Task: find the strain along [110] under uniaxial stress that gives InTe (rock salt) a Fermi velocity of 10.067 ×10⁵ m/s, within 0.006 ×10⁵ m/s. The answer comes from HSE03 calculations done in VASP 6.6.1. Relaxation of the structures was done earlier, using r2SCAN. Runs can only be done at -2, -1, 0, +1 and +2 %.

A first run at −2 % gives 10.111 ×10⁵ m/s.

The first run used a setting at one end of the range, and its result was too high. Only settings on one side of it remain. The next run uses 0 % and gives 10.070 ×10⁵ m/s. That lies within the tolerance around the target of 10.067 ×10⁵ m/s. The search stops here.